The aim is to find the biaxial strain in the (111) plane at which Li (fcc) has a volume per atom of 20.55 Å³, within 0.07 Å³. Each run is a PW91 calculation in ABINIT. The available settings are 0, +1, +2 and +3 %, and runs at any other setting are not possible.

A first calculation at +3 % yields 21.31 Å³. The result so far is too high, and stretching a crystal usually gives it more volume. This points to +1 %. Result: 20.68 Å³. Moving further the same way, to 0 %, gives 20.34 Å³. The target, 20.55 Å³, lies between the results for 0 % and +1 %, which are adjacent settings. Both miss the tolerance. Closest: +1 % (20.68 Å³). A straight line between the two points gives about +0.6 %.